Target: a mean nearest-neighbour distance of 2.2308 Å, within 0.0300 Å, among 11 crystals that contain indium. Each candidate is calculated in turn with MACE-MPA-0 in MACE. The mean atomic mass of each candidate is already known:

| candidate | structure | mean atomic mass (u) |
|---|---|---|
| Ga2In2As3P | R3m | 78 |
| In3AsN2 | Cmc2_1 | 75 |
| ZnGa2In2CuO8 | Pm | 45 |
| Mn3In2Re3C2 | P-4m2 | 98 |
| GaInTe2 | I4/mcm | 110 |
| InCuPd | P3m1 | 95 |
| AlIn2As3 | Pm | 80 |
| ScAlGaInS6 | R3 | 45 |
| In5AsP3N | R3m | 76 |
| InCuSO | Pmm2 | 57 |
| Al2Ga3In3N8 | Pm | 45 |

For crystals that contain indium, earlier results show mean atomic masses and mean nearest-neighbour distances rising together in most cases, and the choice of candidates follows this. The search begins with AlIn2As3, at 2.5614 Å. This is too high, so a crystal with a lower mean atomic mass is next: InCuSO, at 57 u. It gives 2.1696 Å. The value is below the target. A candidate with a higher mean atomic mass, In3AsN2 at 75 u, gives 2.2730 Å. Search outcome: none found. The rule guiding the search, together with the values obtained so far, points to a mean atomic mass from 57 u to 75 u. None of the remaining candidates lies in this interval. The nearest value, 2.2730 Å, was obtained for In3AsN2.